Tuning the density of Bi2S3 (R-3m) through the biaxial strain in the (0001) plane

This search looks for the biaxial strain in the (0001) plane at which the density of Bi2S3 (R-3m) equals 6.59 g/cm³, with a tolerance of 0.01 g/cm³. The calculations are done with rev-vdW-DF2 in VASP. Runs can be performed at -1.5, -0.75, 0, +0.75 and +1.5 % and at no other settings.

Starting at 0 %, the calculation returns 6.55 g/cm³. So far the result is too low. It is known that stretching a crystal usually lowers its density. The search therefore moves to -0.75 %, which gives 6.59 g/cm³. The target was 6.59 g/cm³. This result is within the tolerance, so no further run is needed.